To find which of 11 crystals that contain thallium reached an effective hole mass of 1.66 mₑ, within 0.04 mₑ, candidates were calculated singly with PBE in VASP 6.6.1. The table below shows the minimum direct gap for every candidate, taken from earlier calculations.

```
candidate    structure  minimum direct gap (eV)
AlGaTlP3          Imm2                     0.70
KTlBr2           P-3m1                     3.24
YTl2AuCl6        Fm-3m                     2.52
CsTlBr2          P-3m1                     3.28
TlPbI3            Cmcm                     2.16
TlAu3O2          P-3m1                     1.23
ZnTl2SiS4         C2/m                     1.23
TlAgSe            Pnma                     0.60
LiTl2Bi3Se6       C2/m                     0.75
Sr2TlAsI2        P-6m2                     0.62
CsTlIBr         P4/mmm                     2.84
```

This rule held for crystals that contain thallium in earlier results: those with a larger minimum direct gap mostly had a larger effective hole mass. It shaped the order of the search. The search began with ZnTl2SiS4, which gave 0.75 mₑ. Since the value was below the target, KTlBr2 was tried next, with a larger minimum direct gap of 3.24 eV. The result was 1.23 mₑ. That was too low, so the next candidate had a larger minimum direct gap: CsTlBr2, with 3.28 eV. It gave 1.66 mₑ. This was the crystal in question, since its value lay within the tolerance of the target.